## Step by step: setting the density of states near the Fermi level of InAuO2 (R-3m) with the share of O replaced by N

Our goal is a density of states near the Fermi level of 0.169 states/eV per atom for InAuO2 (R-3m), within 0.010 states/eV per atom, and the setting we can change is the share of O replaced by N. We find it by running PBEsol calculations in Quantum ESPRESSO. It helps to know from the start that runs are possible only at 0, 7.14, 12.5 and 25 % and at no setting in between.

The first run, at 7.14 %, gives 0.259 states/eV per atom.
So far the value is too high. To learn which way to move, we need a second point, and we take it at 25 %. The result is 0.453 states/eV per atom.
That step moved us away from the target. So we turn around and try 0 %, on the other side, which gives 0.175 states/eV per atom.
The result at 0 % is 0.175 states/eV per atom, and this is close enough to 0.169 states/eV per atom. In total we needed three runs.

It helps to see all the runs side by side, so they are summarized below in the order in which they were done.

| share replaced (%) | DOS within 0.4 eV of the Fermi level (states/eV per atom) |
|---|---|
| 7.14 | 0.259 |
| 25 | 0.453 |
| 0 | 0.175 |